# Locating the biaxial strain in the (0001) plane that sets the density of Hf3TiN4 (R-3m)

Calculations with r2SCAN in VASP 6.6.1 were used to find the biaxial strain in the (0001) plane at which Hf3TiN4 (R-3m) has a density of 11.892 g/cm³, within 0.020 g/cm³. The calculations are limited to 0, +1, +2 and +3 %.

At +3 %, the first calculation gave 11.593 g/cm³.

So far the result is too low. It is known that stretching a crystal usually lowers its density. The search therefore moves to +1 %. There the value is 11.879 g/cm³.

This lies within the tolerance of the target value. No further runs are needed.